Setting the mean nearest-neighbour distance of Hf2P (P-62m) by biaxial strain in the (0001) plane

The question is at which biaxial strain in the (0001) plane the mean nearest-neighbour distance of Hf2P (P-62m) reaches 2.6781 Å, within 0.0030 Å. I answered it with MACE-MPA-0 calculations in MACE 0.3.16. The settings available to me are -3, -1.5, 0, +1.5 and +3 %, and nothing in between.

I started at 0 %. That gives 2.6929 Å.

Right now the value is too high. Since stretching a crystal usually moves its atoms apart, I moved to -1.5 %. The value there is 2.6784 Å.

This one is within the tolerance. The search is finished.